# Search over biaxial strain in the (100) plane for a chosen strain normal to the plane of AgW6 (Fmmm)

I search for the biaxial strain in the (100) plane that gives AgW6 (Fmmm) a strain normal to the plane of -1.60 % (tolerance 0.20 %), calculating with PET-OMAD-S in UPET. I can only run the calculations at -1.6, -0.8, +0.8 and +1.6 %.

The first setting I try is +0.8 %. Result: -0.83 %.

A crystal that is stretched in a plane usually gets thinner across it. With the current value too high, that points me to +1.6 %, and the run there gives -1.60 %.

That is inside the tolerance, and I need no further runs.